The question was at which biaxial strain in the (0001) plane the band gap of ScAu2BiO4 (P-3m1) comes to 1.56 eV, within 0.01 eV. I answered it by calculations with r2SCAN in GPAW 26.7.0. Please keep in mind that the runs are restricted to -1.5, -0.75, 0, +0.75 and +1.5 %.

At 0 %, the first calculation gave 1.51 eV. This value is too low. As one run does not show which way to go, I tried +0.75 % next, which gave 1.46 eV. On a straight line through the two latest runs, the target falls at about −0.75 %. The run at −0.75 %, the closest available, gave 1.56 eV. With this result the target is met within the tolerance, after three runs.

The following table summarises each run in turn, from first to last.

| strain (%) | band gap (eV) |
|---|---|
| 0 | 1.51 |
| 0.75 | 1.46 |
| −0.75 | 1.56 |